This section searches for the number of layers at which MoS2 (P6_3/mmc) has an ionisation energy of 5.437 eV, within 0.030 eV. The runs use PBEsol+SOC in GPAW. For the crystal structures, a prior relaxation with PBE+D3(BJ) was used. No values are stored for settings other than 1, 2, 3 and 4 layers.

At 4 layers, the starting run gives 5.289 eV. A first run at the edge of the range gave a value that was too low. Because settings remain on one side only, 3 layers is tried next. It gives 5.334 eV.

Moving the same way, only further, the next run is at 1 layer and gives 5.895 eV. Results at 1 layer and 3 layers lie on either side of the target, so 2 layers, lying between them, is next. It gives 5.455 eV. That result is close enough to 5.437 eV, and the search stops after four runs.